Which pressure brings the lattice parameter c of Sn (I4_1/amd) to 3.118 Å, within 0.003 Å? Calculations with PBEsol in Quantum ESPRESSO can answer this. It should be said that the calculations are restricted to 0, 1, 2 and 3 GPa.

At 0 GPa, the calculation gives 3.172 Å. At this point the result is too high. It is known that pressure usually shortens the lattice parameters, so the search moves to 1 GPa. This gives 3.153 Å. Linearly, the target would be reached at about 2.8 GPa. The nearest setting available is 3 GPa, and it yields 3.118 Å. With the result inside the tolerance, the search stops at this point.